Dependence of the density of ZrB2 (P6/mmm) on share of Zr replaced by Sc

For ZrB2 (P6/mmm), the share of Zr replaced by Sc is sought at which the density equals 3.725 g/cm³, with a tolerance of 0.100 g/cm³. The values are obtained from calculations with PBEsol in Quantum ESPRESSO. For this purpose, computations are limited to the values 0, 33.3, 66.7 and 100 %.

The search begins at 33.3 %, where the result is 5.397 g/cm³.

As the value is too high and the direction of change is not yet known, a second run at 100 % is performed, with a result of 3.749 g/cm³.

With this result the target of 3.725 g/cm³ is met within the tolerance, and the search is complete.